# Identification of a crystal with a specified minimum direct gap among crystals of space group Pmn2_1

This section describes a search among 14 crystals of space group Pmn2_1 for a minimum direct gap of 0.67 eV, with a tolerance of 0.10 eV. Calculations are performed with PBEsol in GPAW 26.7.0, one candidate at a time.

Earlier calculations provide the formation energy for each candidate. These values are collected below.

```
candidate   formation energy (eV/atom)
FeTeS                          −0.4161
ZrSiO4                         −2.9412
Zn2SeS                         −0.7368
KAsF4                          −2.2616
NaAsF4                         −2.2066
CdAg2GeS4                      −0.3549
Sr2Ca2SiGe                     −0.5517
NbAlO4                         −2.7140
AgSbF4                         −1.7782
AgBiPCl                        −0.2222
HfSiO4                         −2.9593
CuBiPCl                        −0.2293
GaInSeS                        −0.5100
TiSiO4                         −2.8662
```

Candidates are selected using a trend found in earlier results for crystals of space group Pmn2_1: those with a higher formation energy mostly have a smaller minimum direct gap.

As the first candidate, CuBiPCl is calculated, and its minimum direct gap comes out as 0.80 eV. The last result exceeds the target. A candidate with a higher formation energy is therefore calculated: AgBiPCl (−0.2222 eV/atom), which yields 0.70 eV. The search ends here, since this crystal reaches the target of 0.67 eV within the tolerance after two runs.